# Locating the strain along [010] under uniaxial stress at which FeCo7 (Cmm2) attains a target transverse strain

Objective: the strain along [010] under uniaxial stress at which FeCo7 (Cmm2) has a transverse strain of −0.503 %, to within 0.060 %. Method: EAM as implemented in LAMMPS. Calculations are available only at the following settings: -2, -1, +1 and +2 %.

The search starts at −2 %, giving 0.623 %. The current value is too high. Since a crystal that is stretched in one direction usually shrinks across it, the next run uses +1 % and gives −0.270 %. From a straight line through the last two runs, the target lies at about +1.8 %. The run at +2 %, the closest available setting, gives −0.519 %. This lies within the tolerance, and the search ends.